Selecting from crystals of two elements by volume per atom

To find a volume per atom of 14.74 Å³ within 0.60 Å³ among 11 crystals of two elements, candidates are calculated one at a time with LDA+U in VASP 6.6.1.

Each candidate's mean atomic mass, already known, is listed in the table.

```
candidate   structure  mean atomic mass (u)
CdO         rock salt                  64.2
WO3            P6/mmm                  58.0
GdAs        rock salt                 116.1
Gd2O3           P-3m1                  72.5
WO2          P4_2/mnm                  71.9
GdSb        rock salt                 139.5
ScIn3      Cu3Au type                  97.4
ZrO2         I4_1/amd                  41.1
LaIn3      Cu3Au type                 120.8
MoO2         P4_2/mnm                  42.6
MoO3           P6/mmm                  36.0
```

Since earlier results for crystals of two elements show that a higher mean atomic mass mostly goes with a larger volume per atom, the choice follows this trend.

1. The search begins with GdSb, with a volume per atom of 28.75 Å³.
2. The value exceeds the target, so WO3, with a lower mean atomic mass of 58.0 u, comes next and gives 14.90 Å³.

The search therefore ends here, with this crystal as the one sought.